# Finding the biaxial strain in the (001) plane that gives GaAs (zinc blende) the wanted Poisson's ratio

Let's find, for GaAs (zinc blende), the biaxial strain in the (001) plane at which the Poisson's ratio is 0.2226, allowing 0.0020 either way. The calculations are done with PBEsol in Quantum ESPRESSO 7.5. Our options for the calculation are 0, +1.5, +3 and +4.5 %. Any answer has to be one of these.

The first run, at 0 %, gives 0.2447. Look at where we started: an end of the range, and the value was already too high. Only one direction is left, so we go to +1.5 %, which gives 0.2325.

Put a straight line through the last two results and it crosses the target around +2.7 %. The closest setting on offer is +3 %, which gives 0.2224. That is within the tolerance, so we stop.